This entry looks for a density of 7.176 g/cm³, to within 0.300 g/cm³, among 13 crystals that contain nitrogen, calculating one candidate at a time with PW91 in SIESTA.

For guidance, the table gives the known mean atomic mass of every candidate.

```
candidate	mean atomic mass (u)
TaN (P-62m)	97.48
Ti4CN3 (P4/mmm)	30.69
YIn3N4 (R-3m)	61.17
Sc5Al2N7 (I-4m2)	26.91
HfMoCN (P3m1)	75.11
In2TeN (R-3m)	92.81
ZrWN2 (R-3m)	75.77
Ti4MoCN4 (R3m)	35.55
Zr3Hf2TiN4 (Cm)	73.45
HfTa2NbN4 (P2/m)	86.17
ZrTi7N4 (Cm)	40.19
TaNbN2 (P-6)	75.47
HfWMo2N2 (P4mm)	97.04
```

For crystals that contain nitrogen, past results show a higher mean atomic mass usually together with a higher density. Candidates are picked accordingly. A first calculation on Sc5Al2N7 returns 3.323 g/cm³. Below target, so the next pick is YIn3N4, whose mean atomic mass, 61.17 u, is higher. Result: 7.434 g/cm³. Close enough to 7.176 g/cm³. This crystal is the one, found after two runs.